The volume per atom of crystals that contain arsenic: a targeted screening

Which of 10 crystals that contain arsenic has a volume per atom of 28.145 Å³, within 0.300 Å³? We calculate the volume per atom one candidate at a time with PBE in Quantum ESPRESSO. The mean atomic mass is already known for every candidate and is listed in the table below.

\begin{tabular}{lrr}
\hline
candidate & structure & mean atomic mass (u) \\
\hline
InBSbAs & R3m & 80.6 \\
Al2Ga3As3P2 & R3m & 55.0 \\
Ga8As3P5 & Pm & 58.6 \\
MnNiAs & half-Heusler & 62.9 \\
Ga4BiAs3 & P-4m2 & 89.1 \\
Ga5InAs3P3 & P31m & 65.1 \\
AlGa2InAs4 & Pm & 72.6 \\
Al4SbAsP2 & Pmm2 & 45.8 \\
Y3Sb2As & Immm & 97.5 \\
GaBAs2 & R3m & 57.6 \\
\hline
\end{tabular}

Previous results for crystals that contain arsenic suggest that their volume per atom mostly rises with the mean atomic mass, being larger where the mean atomic mass is higher. This relation guided which candidates were tried. We begin with Ga8As3P5, which gives 21.887 Å³. To raise the result, we choose a crystal with a higher mean atomic mass, Ga4BiAs3 at 89.1 u, which gives 25.969 Å³. With the result too low, the search moves to Y3Sb2As, whose mean atomic mass of 97.5 u is higher, and obtains 28.128 Å³. This crystal therefore meets the target of 28.145 Å³, which completes the search after three runs.